Searching crystals of the CdI2 type for a wanted maximum atomic spin moment

The question is which of 10 crystals of the CdI2 type has a maximum atomic spin moment of 0.7 μB, within 0.1 μB. The maximum atomic spin moment is calculated for one candidate at a time with PBE in FLEUR. The structures used here come from earlier relaxations with PBEsol.

Earlier calculations provide the density of states near the Fermi level for all candidates, listed here.

\begin{tabular}{lr}
\hline
candidate & DOS within 0.2 eV of the Fermi level (states/eV per atom) \\
\hline
Co2Cu & 0.71 \\
CoCu2 & 0.74 \\
Ni2Pt & 1.51 \\
CoIr2 & 1.05 \\
CoRu2 & 1.37 \\
Co2Ru & 1.40 \\
FeMo2 & 0.72 \\
FeCo2 & 1.03 \\
CoAg2 & 0.82 \\
Fe2Ni & 1.24 \\
\hline
\end{tabular}

The choice is guided by earlier results for crystals of the CdI2 type. In these, crystals with a higher density of states near the Fermi level mostly have a smaller maximum atomic spin moment. I start with Fe2Ni, which gives 2.5 μB. Too high, so I pick Ni2Pt, whose density of states near the Fermi level is higher at 1.51 states/eV per atom. Its result is 0.8 μB. With this, the crystal that meets the target of 0.7 μB is found, and the search ends.